Which of these 11 films with (010) faces that contain carbon has a surface energy of 0.9 J/m², give or take 0.1 J/m²? One candidate at a time, PBE calculations in VASP answer that.

The table below lists the mean nearest-neighbour distance of each candidate, as known from earlier calculations.

\begin{tabular}{lrrr}
\hline
candidate & crystal structure & film & mean nearest-neighbour distance (Å) \\
\hline
WMoC(010) & P2\_12\_12 & 5.2 Å & 2.0751 \\
Hf5NbC6(010) & C2/m & 4.9 Å & 2.2369 \\
Si5SnC2(010) & Cm & 7.1 Å & 2.0130 \\
KCO2(010) & Pbam & 5.5 Å & 1.6144 \\
ZrTa4C5(010) & Immm & 9.0 Å & 2.1663 \\
Ta3CN2(010) & Ama2 & 9.1 Å & 2.0479 \\
Si4GeC(010) & Cm & 3.6 Å & 1.9890 \\
Ti5C2N3(010) & Immm & 4.3 Å & 2.0688 \\
Nb2WCN2(010) & Amm2 & 17.7 Å & 2.1859 \\
TiTaNbC3(010) & Imm2 & 8.9 Å & 2.1310 \\
Hf4CN3(010) & C2/m & 8.1 Å & 2.1811 \\
\hline
\end{tabular}

Among films with (010) faces that contain carbon, a larger mean nearest-neighbour distance mostly goes with a higher surface energy, at least in earlier results. That is a useful guide here. A first run on Ti5C2N3(010) yields 1.5 J/m². To bring the value down, Si4GeC(010) is next, as its mean nearest-neighbour distance is smaller (1.9890 Å). The result is 0.9 J/m². Close enough: this is the crystal that was wanted.